## Screening crystals of space group P-4m2 by lattice parameter a

The question is which of 10 crystals of space group P-4m2 has a lattice parameter a of 3.958 Å, within 0.050 Å. The lattice parameter a is calculated with rVV10 in VASP, one candidate at a time.

What is known beforehand is the mean atomic mass of each candidate, as given below.

| candidate | mean atomic mass (u) |
|---|---|
| NbW7 | 172 |
| HfMoN2F2 | 57 |
| TaW7 | 183 |
| ZnCoS2 | 47 |
| W7Mo | 173 |
| HfSiGe2 | 88 |
| Zn2SeS | 60 |
| ZnCoSe2 | 71 |
| ZnCoTe2 | 95 |
| RuW7 | 173 |

For crystals of space group P-4m2, earlier calculations indicate that where the mean atomic mass is higher, the lattice parameter a is mostly larger as well. This trend steers the search.

1. The crystal ZnCoTe2 comes first, and its lattice parameter a turns out to be 4.141 Å.
2. The value is too high, which points to a lower mean atomic mass. The next choice, ZnCoSe2 at 71 u, yields 4.030 Å.
3. A straight line through the last two results puts the target at a mean atomic mass of about 55 u. Of the candidates left, HfMoN2F2 comes nearest, at 57 u, and gives 3.638 Å.
4. By a linear estimate from the last two results, the target corresponds to a mean atomic mass near 68 u. The closest remaining candidate is Zn2SeS (60 u), which yields 3.967 Å.

With this the result falls inside the tolerance, which identifies the crystal that was looked for.